# Finding the right biaxial strain in the (010) plane for a chosen volume per atom in TaMo3S8 (Imm2)

We look for the biaxial strain in the (010) plane that gives TaMo3S8 (Imm2) a volume per atom of 19.5 Å³, within 0.1 Å³. Each run is a rev-vdW-DF2 calculation in VASP. Runs were possible at a fixed set of settings only. These were 0, +1.5, +3 and +4.5 %.

The search begins at 0 %, with a result of 18.1 Å³. The search tries +3 % next and gets 19.0 Å³. The reason for this choice is simple. The value was too low, and stretching a crystal usually gives it more volume. Draw a straight line through the last two points. It reaches the target near +4.7 %. At +4.5 %, the nearest option, the result is 19.5 Å³. This is close enough to the target of 19.5 Å³. The search stops after three runs.